# A target volume per atom among crystals that contain zinc

Our search covers 10 crystals that contain zinc. The target is a volume per atom of 18.412 Å³ with a tolerance of 0.400 Å³. Each step is one calculation with PBEsol in GPAW 26.7.0.

We start from what is known. The following table lists the mean atomic mass of each candidate.

| candidate | structure | mean atomic mass (u) |
|---|---|---|
| ZnPb | WC type | 136 |
| ZnPd2Bi | Heusler | 122 |
| ZnCd3Te2Se2 | Cmm2 | 102 |
| Mg2ZnCdSeS3 | Cm | 50 |
| Zn6SeS5 | P3m1 | 53 |
| ZnCu2GeSe4 | I-4 | 73 |
| Zn3CuS4 | P-43m | 48 |
| ZnCoO2 | R-3m | 39 |
| SrZn2Sb2 | P-3m1 | 92 |
| Zn8SeS6O | F-43m | 51 |

A trend from earlier results guides the choice. Among crystals that contain zinc, those whose mean atomic mass is higher mostly have a volume per atom that is larger.

The first candidate is Mg2ZnCdSeS3, which gives 22.962 Å³. We are above the target, so the next crystal should have a lower mean atomic mass. ZnCoO2 fits, with 39 u, and gives 9.402 Å³. The last two results define a straight line. It reaches the target at a mean atomic mass of roughly 46 u, so we take Zn3CuS4, with 48 u. The result is 18.642 Å³. That value is near enough to the target, and we stop here with this crystal.